This entry searches 12 films with (11-20) faces for an ionisation energy of 5.47 eV. A deviation of 0.06 eV is accepted. Each candidate is calculated in turn with PBE in Quantum ESPRESSO 7.5.

Earlier calculations provide the band gap for all candidates. The table gives them.

| candidate | crystal structure | film | band gap (eV) |
|---|---|---|---|
| BN(11-20) | wurtzite | 5.1 Å | 3.9 |
| LiAlO2(11-20) | R-3m | 8.5 Å | 3.5 |
| NaBiF4(11-20) | R-3m | 4.1 Å | 4.4 |
| Ga2In3As3P2(11-20) | R3m | 4.2 Å | 1.7 |
| Pb5TeS4(11-20) | R-3m | 4.3 Å | 1.7 |
| MgBeO2(11-20) | P3m1 | 4.5 Å | 3.3 |
| Tl3ICl2(11-20) | P-6m2 | 4.6 Å | 2.8 |
| ScInO3(11-20) | R3c | 10.9 Å | 2.0 |
| Li2NbSbO6(11-20) | R-3 | 7.8 Å | 2.1 |
| ZnCdBrN(11-20) | R3m | 6.9 Å | 0.6 |
| AlInP2(11-20) | R3m | 6.1 Å | 0.7 |
| ZnHgS2(11-20) | R3m | 4.0 Å | 1.8 |

For films with (11-20) faces, the band gap and the ionisation energy tend to rise together. A larger band gap usually means a higher ionisation energy. The search uses this pattern.

The calculation for ZnHgS2(11-20) comes first. Its ionisation energy is 5.96 eV. This is above the target. The next candidate should have a smaller band gap. The choice is AlInP2(11-20) (0.7 eV), which gives 5.45 eV. This is the crystal sought. The search stops after two runs.